A search through crystals that contain antimony for a wanted elastic constant C11

The question in this part is which of 13 crystals that contain antimony has an elastic constant C11 of 81.52 GPa, within 8.00 GPa, where the elastic constant C11 is calculated for one candidate at a time with r2SCAN in VASP. From earlier calculations, the mean nearest-neighbour distance is available for every candidate, as shown in the following table.

| candidate | structure | mean nearest-neighbour distance (Å) |
|---|---|---|
| KMgSb | P4/nmm | 3.16 |
| SrCd2Sb2 | P-3m1 | 2.99 |
| RuSbO3 | R3c | 2.08 |
| In2SbP | P-4m2 | 2.66 |
| Ga3SbP2 | P3m1 | 2.40 |
| Ga4SbN3 | P6_3mc | 2.07 |
| NaSbO3 | cubic perovskite | 2.11 |
| CuPtSb | half-Heusler | 2.64 |
| B2SbAs | P-4m2 | 2.15 |
| Al3SbAsP | P3m1 | 2.45 |
| InNiSb | half-Heusler | 2.69 |
| Ga2SbAs | P3m1 | 2.51 |
| Al4SbAs3 | P-43m | 2.50 |

Earlier results for crystals that contain antimony show that those with a larger mean nearest-neighbour distance mostly have a lower elastic constant C11, and this trend was used to guide the choice of candidates.

Starting with RuSbO3, the elastic constant C11 comes out as 226.36 GPa. The result is too high, which points to a larger mean nearest-neighbour distance. The next candidate is therefore In2SbP, with a mean nearest-neighbour distance of 2.66 Å, and it gives 94.87 GPa. The last two results give a straight line that reaches the target at a mean nearest-neighbour distance of roughly 2.72 Å, and InNiSb, whose mean nearest-neighbour distance of 2.69 Å is nearest among those left, gives 155.33 GPa. Contrary to the rule of thumb, the result for InNiSb went away from the target, showing that the mean nearest-neighbour distance is not all that counts, and so the search carries on. Since the result is too high, I chose a crystal with a larger mean nearest-neighbour distance next, namely SrCd2Sb2 (2.99 Å), and it gives 83.14 GPa. As this falls within the allowed deviation from 81.52 GPa, this crystal is the one that was sought, and the search stopped here.